### Searching crystals of space group Pnma that contain oxygen for a target maximum atomic spin moment

Among 10 crystals of space group Pnma that contain oxygen, we want the one whose maximum atomic spin moment lies within 0.100 μB of 0.966 μB. We calculate the maximum atomic spin moment for one candidate at a time with r2SCAN, using the unnamed code.

Earlier calculations give the following values of volume per atom for the candidates:

\begin{tabular}{lr}
\hline
candidate & volume per atom (Å³) \\
\hline
VO2 & 10.5 \\
CrHO2 & 8.1 \\
LiMnAsO4 & 11.5 \\
LiFeAsO4 & 11.1 \\
NaMnPO4 & 11.8 \\
Cr2GeO4F2 & 11.0 \\
CaRuO3 & 11.3 \\
GdScO3 & 12.5 \\
Ni2GeO4F2 & 10.3 \\
V2GeO4F2 & 11.3 \\
\hline
\end{tabular}

We rely on a trend seen earlier for crystals of space group Pnma that contain oxygen: where the volume per atom is larger, the maximum atomic spin moment is mostly larger as well. This helps decide which candidate comes next. Run 1: Cr2GeO4F2, giving 2.389 μB. Since the value is too high, the next choice is Ni2GeO4F2, whose volume per atom of 10.3 Å³ is smaller. It yields 0.891 μB. That result is within the tolerance, so this crystal is the one sought.